Crystals that contain nitrogen: selection by density

Objective: a density of 13.691 g/cm³ ± 0.300 g/cm³ among 14 crystals that contain nitrogen. Method: r2SCAN in VASP, one candidate per run.

The known mean atomic mass of each candidate is listed below.

| candidate | mean atomic mass (u) |
|---|---|
| Sc2Al3BN6 (Cm) | 22 |
| Al3Ga2InN6 (P1) | 35 |
| Al5AsP3N (R3m) | 32 |
| Ta2Mo4CN5 (P3m1) | 69 |
| Al2GaAsN2 (Cm) | 38 |
| KLiSnN2 (P-4m2) | 39 |
| Ti4CN2 (I4/mmm) | 33 |
| SnNF (half-Heusler) | 51 |
| W2MoN3 (Imm2) | 84 |
| Y2ScAlN4 (Cm) | 38 |
| In4PN3 (P-43m) | 67 |
| Zr4CN3 (Pm-3m) | 52 |
| AlGa5N6 (Cm) | 38 |
| Mo8N5 (P-4m2) | 64 |

For crystals that contain nitrogen, earlier results link a higher mean atomic mass to a mostly higher density. The next candidate is chosen on that basis. Run 1: Al5AsP3N, 2.801 g/cm³. This is too low, so a crystal with a higher mean atomic mass is next: W2MoN3, with 84 u. It gives 13.700 g/cm³. The value agrees with 13.691 g/cm³ within tolerance, which identifies this crystal as the one being searched for.